Aim: find the thickness of a film with (110) faces at which the electron affinity of NaCl (rock salt) reaches 2.054 eV, within 0.002 eV. Calculations with PBE+D3(BJ) in Quantum ESPRESSO 7.5 answer this. The structures used here come from a relaxation with PBE. That step came first. The choice of setting is limited to 4, 8.1, 12.1 and 16.1 Å.

Start at 16.1 Å. The run gives 1.962 eV. Run 1 was at an end of the available range. The value was too low. The search continues on the one remaining side. Setting 12.1 Å gives 1.994 eV. Not far enough yet. Going further, to 8.1 Å, gives 2.048 eV. Right direction, too short a step. Next run further on, at 4 Å: 2.054 eV. The result is close enough to the target. No further run is needed.